Which of 15 crystals of three elements has an effective hole mass of 1.12 mₑ, within 0.04 mₑ? We calculate the effective hole mass with LDA in VASP, one candidate at a time. PBE+D3(BJ) provides the relaxed crystal structures that these calculations start from. For each candidate, the band gap is already known from earlier calculations:

| candidate | band gap (eV) |
|---|---|
| Hf3TeS5 (R3) | 0.46 |
| Sn3Se2S4 (P-3m1) | 0.66 |
| Sc2SeS2 (P-3m1) | 1.04 |
| W3Se2S4 (Cm) | 0.81 |
| ZrSn3S8 (P2/m) | 0.30 |
| CdSnO2 (P2_1/m) | 0.44 |
| W4Te3Se5 (P3m1) | 0.55 |
| Mo4Te3Se5 (Pm) | 0.55 |
| Al2SeS (P-6m2) | 1.09 |
| Mo2SeS3 (P-3m1) | 0.49 |
| W2SeS3 (Cm) | 0.81 |
| MgSnO2 (P2_1/m) | 1.66 |
| Mo3Se2S4 (Cm) | 0.67 |
| AlGaTe2 (P3m1) | 0.31 |
| Si2SeS3 (Cm) | 2.13 |

The choice follows a trend from earlier results for crystals of three elements: those with a larger band gap mostly have a larger effective hole mass.

We begin with Mo2SeS3 and obtain 0.85 mₑ. The value falls short, so the search moves to a larger band gap. W3Se2S4, at 0.81 eV, returns 0.68 mₑ. With W3Se2S4, the result departs from the target despite the rule of thumb, so the band gap alone does not settle it. A larger band gap should raise the value, so we try MgSnO2 (1.66 eV) and find 1.10 mₑ. This value meets the target of 1.12 mₑ, so the search has found its crystal.